**OsO2 (rutile): setting the lattice parameter a by pressure**

We want to know at what pressure the lattice parameter a of OsO2 (rutile) comes to 4.429 Å, give or take 0.003 Å. To find out, we run PET-OMAD-S in UPET. The settings we are able to run are 0, 2.5, 5 and 7.5 GPa, and no others.

The first run, at 5 GPa, gives 4.421 Å. The result so far is too low. Since pressure usually shortens the lattice parameters, the next run uses 0 GPa, which gives 4.452 Å. The target lies between the results at 0 GPa and 5 GPa, so we try 2.5 GPa, which lies in between. It gives 4.436 Å. Between 2.5 GPa and 5 GPa there is no further setting to try, and neither of them lands within the tolerance of the target. Of the two, 2.5 GPa comes closest with 4.436 Å. If we draw a straight line between the results, 4.429 Å is reached at about 3.7 GPa.